# A survey of crystals that contain mercury for a chosen bulk modulus

We search among 12 crystals that contain mercury for one whose bulk modulus equals 49.22 GPa to within 1.00 GPa. Each candidate is calculated in turn, using PET-OMat-S+D3(BJ) in UPET. The mean nearest-neighbour distance of every candidate is already known from earlier calculations, as the following table shows.

```
candidate             mean nearest-neighbour distance (Å)
Mg3HgSeS3 (Pm)                                       2.47
Cd2Hg2Te3Se (Cm)                                     2.75
Mg2Cd2HgSe5 (C2)                                     2.59
Cd3HgTe3S (R3m)                                      2.67
Hg7Se2S5 (R3m)                                       2.58
CdCu4HgSi2Se8 (Pm)                                   2.37
Zn4Be2Cd3Hg3S12 (Cm)                                 2.32
Hg5Te3Se2 (C2)                                       2.73
MnHgTe2 (Cm)                                         2.72
Zn2BeHgTe4 (I-42m)                                   2.60
ZnCd8Hg3Se10S2 (P1)                                  2.58
Cd5HgSeS5 (Cm)                                       2.55
```

In earlier results for crystals that contain mercury, a larger mean nearest-neighbour distance has mostly been accompanied by a lower bulk modulus. We use this trend to decide which of the candidates to examine.

We start with CdCu4HgSi2Se8, for which the calculation gives 67.24 GPa. Being above the target, the result points toward a larger mean nearest-neighbour distance, so we calculate Zn2BeHgTe4 (2.60 Å) and find 49.37 GPa. This crystal is therefore the one the search was looking for.